# Search among crystals that contain tellurium for a set formation energy

There are 10 crystals that contain tellurium. We need one with a formation energy of -0.841 eV/atom within 0.020 eV/atom. Each candidate is run separately with r2SCAN in VASP.

The candidates and their mean nearest-neighbour distance, as found in earlier calculations, are as follows.

| candidate | structure | mean nearest-neighbour distance (Å) |
|---|---|---|
| Zn6TeSeS4 | P3m1 | 2.37 |
| Zn5TeSe3S | Imm2 | 2.45 |
| SnPb2Te2Se | Imm2 | 3.08 |
| In2TeO2 | I4/mmm | 2.42 |
| Zn6TeS5 | P31m | 2.36 |
| Cu3SbTe4 | C2/m | 2.70 |
| SnPb4Te2S3 | I4mm | 2.95 |
| CsKTiAg2Te4 | Pma2 | 2.94 |
| AlInAg2Te4 | I-4 | 2.70 |
| Zn4TeSe2S | Pm | 2.42 |

The choice follows a trend seen in earlier results. For crystals that contain tellurium, those with a larger mean nearest-neighbour distance mostly have a higher formation energy.

1. Run 1 is AlInAg2Te4. The formation energy comes out at -0.408 eV/atom.
2. Too high, so we look for a smaller mean nearest-neighbour distance. Zn6TeSeS4 has 2.37 Å. It gives -0.841 eV/atom.

That matches the target of -0.841 eV/atom. This is the crystal sought.